The aim is to find the biaxial strain in the (001) plane at which the mean nearest-neighbour distance of Hf3Co4Ni2Si6 (F222) reaches 2.351 Å, within 0.001 Å. This is determined from PBEsol calculations in VASP 6.6.1. The available settings are limited to -0.5, 0, +0.5 and +1 %.

Starting at 0 %, the result is 2.345 Å. So far the result is too low. It is known that stretching a crystal usually moves its atoms apart. This points to +1 % as the next setting, and it gives 2.351 Å. This run is within the tolerance. No further settings are tried.